**Finding the share of N replaced by C that gives Ca2N (R-3m) a chosen lattice parameter a**

At which share of N replaced by C does the lattice parameter a of Ca2N (R-3m) reach 3.5960 Å, within 0.0030 Å? This section answers the question with PET-MAD-S 1.6 calculations in UPET. The set of allowed settings is limited to 0, 8.33, 14.29 and 25 %.

We start at 8.33 %. This gives 3.6145 Å. The value is above the target. With only one run, the direction is not yet known, so we try 0 % next, which gives 3.5939 Å. That is close enough to 3.5960 Å, and no further runs are needed. Between the runs, an interpolation gives about 0.85 % as the point where the value equals 3.5960 Å exactly.